# Adjustment of pressure to reach the required volume per atom of LuVO4 (I4_1/amd)

For LuVO4 (I4_1/amd), the pressure is varied until the volume per atom equals 12.4 Å³ within 0.1 Å³. Each run is a PBEsol calculation in GPAW. Only the settings 0, 3, 6 and 9 GPa can be run.

A first calculation at 0 GPa returns 12.7 Å³. Value so far: too high. Known behaviour: pressure lowers the volume per atom. Next setting: 3 GPa, result 12.4 Å³. The result meets the target of 12.4 Å³ within tolerance. The search ends after two runs.